Which value of the strain along the line at right angles to a shortest lattice vector under uniaxial stress gives GaSe (single layer) the wanted electron affinity

The aim was an electron affinity of 3.99 eV for GaSe (single layer), within 0.02 eV, by varying the strain along the line at right angles to a shortest lattice vector under uniaxial stress. Calculations used PBE in the unnamed code. Only -3, -1.5, 0, +1.5 and +3 % are available as settings for the runs.

The first run, at -1.5 %, gives 3.89 eV. The value is too low, and one run does not show which way to go. A run at -3 % gives 3.81 eV. The linear estimate is +0.4 %. The nearest setting we can use is 0 %. It gives 3.99 eV. This meets the target within the tolerance. The search required three runs.